For ZrHfO4 (Cmmm), the question is which strain along [100] under uniaxial stress gives a maximum zone-centre phonon frequency without LO shift of 775.31 cm⁻¹, with a tolerance of 1.00 cm⁻¹. The runs use PBEsol in VASP 6.6.1. Calculations are available only at 0, +1, +2 and +3 %.

Starting at 0 %, the result is 783.92 cm⁻¹. At the first setting, which lies at the edge of the range, the value was too high. The search continues on the only side left, with +1 %, and the result is 774.94 cm⁻¹. That is close enough to the target of 775.31 cm⁻¹, and the search stops here. To hit exactly 775.31 cm⁻¹, interpolation between the runs suggests a setting of about +0.96 %.